To find the pressure that brings the density of NbAlO4 (P-4m2) to 5.18 g/cm³ (within 0.01 g/cm³), I ran a series of PBE calculations in Quantum ESPRESSO. For this I'm restricted to runs at 0, 2, 4, 6 and 8 GPa.

First I tried 0 GPa. That gives 5.07 g/cm³.

The result so far is too low, and pressure raises the density. That points to 2 GPa, and the run there gave 5.13 g/cm³.

A straight line through the last two runs reaches the target at about 3.7 GPa. The nearest setting I can use is 4 GPa, which gives 5.18 g/cm³.

That falls inside the tolerance, and the search took three runs in total.